For GeSnTeSe (Pmn2_1), the volume per atom depends on the strain along [100] under uniaxial stress. The aim is to find the setting that gives 29.76 Å³ within a tolerance of 0.01 Å³, and rev-vdW-DF2 calculations in CP2K are used for this. It is assumed that runs are possible at -0.75, 0, +0.75 and +1.5 % and at no other settings.

A starting value of 29.66 Å³ is obtained at 0 %. It is known that stretching a crystal usually gives it more volume. With the current value too low, the setting is therefore moved to +1.5 %, and 29.76 Å³ is obtained. The result agrees with the target within the tolerance, so the search is stopped after two runs.